Which of 11 crystals of space group I-4m2 reaches a formation energy of -0.229 eV/atom, within 0.030 eV/atom? We compute candidates one by one using PBE+D4 in CP2K 2026.2. Earlier calculations give the mean nearest-neighbour distance for each candidate, listed in the table below.

```
candidate   mean nearest-neighbour distance (Å)
In3SbP2                                   2.622
MgZn2Se3                                  2.487
AlGa2Sb2P                                 2.535
AlGa2As2P                                 2.412
AlGa2SbAs2                                2.505
Ga3AsP2                                   2.380
Al3SbAs2                                  2.505
In3SbAs2                                  2.696
AlGa2As2N                                 2.253
Zn2HgSe2S                                 2.450
MgZn2Se2S                                 2.431
```

Earlier results for crystals of space group I-4m2 show that those with a larger mean nearest-neighbour distance mostly have a higher formation energy. This guides the choice of candidates. Starting candidate MgZn2Se3. Result: -0.858 eV/atom. The result lies below the target. Next is In3SbAs2, whose mean nearest-neighbour distance is larger (2.696 Å), and it yields -0.108 eV/atom. The linear estimate from the last two results points to a mean nearest-neighbour distance near 2.662 Å. The closest remaining candidate is In3SbP2, at 2.622 Å. Result: -0.119 eV/atom. We need a lower value and turn to AlGa2Sb2P, with a smaller mean nearest-neighbour distance of 2.535 Å. It returns -0.141 eV/atom. That is too high, so we move to a crystal with a smaller mean nearest-neighbour distance: AlGa2SbAs2, at 2.505 Å. It gives -0.254 eV/atom. That settles it. This crystal is the one sought, found after five runs.